We wish to identify which of 15 crystals of three elements comes within 0.40 g/cm³ of a density of 6.05 g/cm³. Each candidate is calculated separately in VASP 6.6.1 with SCAN.

To guide the search we use the mean atomic mass, which is known for each candidate and shown in the following table.

\begin{tabular}{lrr}
\hline
candidate & structure & mean atomic mass (u) \\
\hline
ScAuSn & half-Heusler & 120.21 \\
CuScO2 & R-3m & 35.12 \\
In4AsN3 & P-43m & 72.03 \\
Y2AsP & P4/mmm & 70.93 \\
Hf2Al3Ni & R-3m & 82.77 \\
MgCd2S3 & Imm2 & 57.55 \\
Si2Ge5Sn & P3m1 & 67.25 \\
Ni3Pb2S2 & R-3m & 93.51 \\
BiSb6As & R3m & 126.81 \\
LuIr3B2 & P6/mmm & 128.88 \\
Ge2TeSe & R-3m & 87.96 \\
LuYO3 & R-3c & 62.37 \\
NiCu2Ag & P-3m1 & 73.41 \\
Al2InN3 & Cm & 35.13 \\
NiCuIr & P3m1 & 104.82 \\
\hline
\end{tabular}

To choose among the candidates, we can draw on earlier results for crystals of three elements. In these, crystals with a higher mean atomic mass mostly have a higher density.

To begin with, we calculate ScAuSn and find a density of 9.06 g/cm³. Since the value is too high, the next candidate should have a lower mean atomic mass. We take Ge2TeSe (87.96 u) and find 6.06 g/cm³. Since the value lies within the tolerance, this is the crystal we set out to find. In total the search required two runs.